## Searching over the biaxial strain in the (001) plane for a wanted strain normal to the plane of GeO2 (rutile)

The strain normal to the plane of GeO2 (rutile) depends on the biaxial strain in the (001) plane. We look for the biaxial strain in the (001) plane that gives −0.84 %, within 0.09 %. For this we run PBEsol calculations in ABINIT 10.8.3. Only a fixed set of settings is available. These are -1.5, -0.75, +0.75 and +1.5 %.

A first run at +0.75 % gives −0.45 %.

Our value is too high. It is known that a crystal that is stretched in a plane usually gets thinner across it. This points to +1.5 % as the next setting. With +1.5 %, the value is −0.87 %. The value lies within the tolerance. We stop after two runs.